Which of 12 crystals that contain boron has a bulk modulus of 300 GPa, within 10 GPa? We calculate the bulk modulus with PBEsol in the unnamed plane-wave code, one candidate at a time. The table lists the volume per atom of every candidate, taken from earlier calculations.

```
candidate      structure  volume per atom (Å³)
Ga7BP8                Pm                 18.81
Al2BSb2As             Cm                 23.03
Ta8BC3              P422                 12.86
Sc3Al3Ga5BN12       P31m                 11.28
WB4                 Immm                  8.45
B6PN5                 Cm                  6.77
GaBP2               Ima2                 15.60
CaPdBN            P4/nmm                 13.19
B6PN5               P31m                  6.78
InCu2BSe4            I-4                 20.13
Al3InBAs5            R3m                 22.03
WB3                 R-3m                  9.07
```

In crystals that contain boron, a larger volume per atom usually comes with a lower bulk modulus, according to earlier results. The search relies on this.

The first calculation treats Ta8BC3 and yields 282 GPa.

The result stays under the target. The next candidate, Sc3Al3Ga5BN12, has a smaller volume per atom (11.28 Å³) and gives 182 GPa.

For Sc3Al3Ga5BN12, the value moves the wrong way. The volume per atom alone does not settle the outcome. Since the value is too low, we choose B6PN5 (Cm), whose volume per atom is smaller at 6.77 Å³. Its result is 315 GPa.

A straight line through the last two results puts the target at a volume per atom of about 7.28 Å³. Of the remaining candidates, B6PN5 (P31m) comes closest (6.78 Å³) and gives 319 GPa.

The result for B6PN5 (P31m) breaks the expected trend and moves away from the target, so more than the volume per atom counts. Since the value is too high, we choose WB4, whose volume per atom is larger at 8.45 Å³. Its result is 302 GPa.

This is the crystal sought. The search takes five runs in all.